Tuning the band gap of Ta3VSe10 (Amm2) through the pressure

The aim of this part of the work was to locate the pressure for which the band gap of Ta3VSe10 (Amm2) equals 0.398 eV within a tolerance of 0.005 eV. The calculations were carried out with r2SCAN in GPAW. Since runs are possible only at 0, 0.5, 1 and 1.5 GPa, the answer is restricted to these values.

The first calculation, at 0 GPa, gives 0.429 eV. With the first run at the edge of the range giving too high a value, the search could continue in one direction only, and the run at 0.5 GPa then gave 0.395 eV.

This value lies within the tolerance, so the search was complete after two runs. An interpolation between the calculated points places the exact value of 0.398 eV at approximately 0.456 GPa.